Among 13 crystals of space group Pm that contain sulfur, we search for one with a formation energy of −0.89 eV/atom, within 0.03 eV/atom, calculating each candidate in turn with r2SCAN+D3(BJ) in GPAW. We already know the mean atomic mass for all candidates. Here are the values.

```
candidate      mean atomic mass (u)
TiPt3Se7S                    101.50
Hf2Sn2Se3S5                   82.63
PtSnSe3S                      97.13
TaSnSe2S2                     86.95
Bi4Sb4Te5SeS6                111.61
NbW3Se4S4                     90.71
Ti2Sn2Se3S5                   60.86
ZrSnSe2S2                     72.00
W3MoSe4S4                     90.97
W3MoTe6S2                    123.10
Zr2Sn2Se3S5                   68.09
Sb8TeSe5S6                    84.44
ZrHfSn2S8                     63.63
```

The search draws on a trend in earlier results for crystals of space group Pm that contain sulfur. Those with a higher mean atomic mass mostly show a higher formation energy. We begin with Ti2Sn2Se3S5, which gives −0.94 eV/atom. Too low. We turn to ZrHfSn2S8, whose mean atomic mass is higher at 63.63 u, and obtain −1.22 eV/atom. Here the rule of thumb fails: ZrHfSn2S8 lands further from the target, and the mean atomic mass proves only a rough guide. The search continues. To raise the value, we try Hf2Sn2Se3S5, with a mean atomic mass of 82.63 u, which is higher. It returns −1.10 eV/atom. A linear estimate places the target at a mean atomic mass of about 115.88 u. The candidate nearest to that is Bi4Sb4Te5SeS6, at 111.61 u, and it gives −0.33 eV/atom. A linear estimate from the last two results points to a mean atomic mass near 90.53 u. The closest candidate left is NbW3Se4S4, at 90.71 u, which yields −0.89 eV/atom. The result meets the target of −0.89 eV/atom, so this crystal is the answer.